Screening crystals that contain bismuth for a target shear modulus

Goal: find a crystal among 17 crystals that contain bismuth with a shear modulus of 65.77 GPa ± 2.00 GPa. Each candidate gets its own PBE run in Quantum ESPRESSO 7.5.

We already have the volume per atom for all candidates from earlier calculations:

| candidate | structure | volume per atom (Å³) |
|---|---|---|
| YNiBi | half-Heusler | 22.785 |
| AuBi2 | fluorite | 29.507 |
| NaBiF4 | R-3m | 15.765 |
| V2MnCoBi2 | R3m | 17.645 |
| LaBiS3 | P3m1 | 26.597 |
| YPdBi | half-Heusler | 25.374 |
| InBi | zinc blende | 40.304 |
| BiF3 | ReO3 type | 23.767 |
| YBi | rock salt | 31.646 |
| ScBi | rock salt | 27.329 |
| Sr6BiSbN2 | Fm-3m | 28.552 |
| Zr4Co4BiSb3 | P-43m | 19.220 |
| Zr4Co4Bi3Sb | P-43m | 19.735 |
| ScAl2BiO6 | R3 | 10.755 |
| KBiO3 | cubic perovskite | 15.646 |
| LaScAlBiO6 | R3 | 13.401 |
| Sc2AlBiO6 | R-3 | 12.649 |

Among crystals that contain bismuth, a larger volume per atom has mostly gone with a lower shear modulus in earlier results, so the search uses that as a guide.

The first run is for Sr6BiSbN2: 37.05 GPa.

That's too low, so next is a crystal with a smaller volume per atom: Zr4Co4BiSb3, at 19.220 Å³. It gives 74.92 GPa.

A straight line through the last two results puts the target at a volume per atom of about 21.475 Å³. Among the remaining candidates, YNiBi comes nearest, at 22.785 Å³. It gives 48.82 GPa.

The last two results, joined by a straight line, point to a volume per atom of about 20.470 Å³. Among the candidates left, Zr4Co4Bi3Sb is nearest, with 19.735 Å³, and gives 67.12 GPa.

That matches the target of 65.77 GPa, and the search is done after four runs.